Adjusting share of C replaced by Ge to reach a target lattice parameter a in SiC (P6_3mc)

The aim is to find the share of C replaced by Ge that brings the lattice parameter a of SiC (P6_3mc) to 3.49 Å, to within 0.04 Å. Each run is a calculation with PBE in Quantum ESPRESSO. Calculations are available only at 0, 50, 75 and 100 %.

At 0 %, the first calculation gives 3.09 Å.

The search began at the end of the range of settings, where the result came out too low. This leaves settings on one side only. With 50 % the calculation gives 3.47 Å.

Since the value is now within the tolerance, no further runs are needed. The search took two runs in all.